The biaxial strain in the (001) plane is sought at which GeO2 (rutile) has a strain normal to the plane of −1.081 % within 0.100 %. Each run is an LDA calculation in CP2K 2026.2. The choice of setting is restricted to -2, -1, +1 and +2 %.

The search begins at +1 %, giving −0.584 %. Because a crystal that is stretched in a plane usually gets thinner across it, a value that is too high calls for a move to +2 %. That setting gives −1.124 %. This meets the target within the tolerance, and no further runs are needed.